The question is at which biaxial strain in the (111) plane the minimum optical phonon frequency of Si (diamond) reaches 498.98 cm⁻¹, within 3.00 cm⁻¹. I answer it with spline MEAM calculations in LAMMPS. Keep in mind that the setup allows -2.4, -1.2, +1.2 and +2.4 % and nothing else.

My first run is at +1.2 %. It gives 474.88 cm⁻¹. The value is too low. With only one run I cannot tell the direction, so I try −2.4 % next and get 510.16 cm⁻¹. A straight line through the last two runs reaches the target at about −1.3 %. The nearest setting available is −1.2 %, and it gives 500.76 cm⁻¹. That result is close enough to 498.98 cm⁻¹, and the search ends after three runs.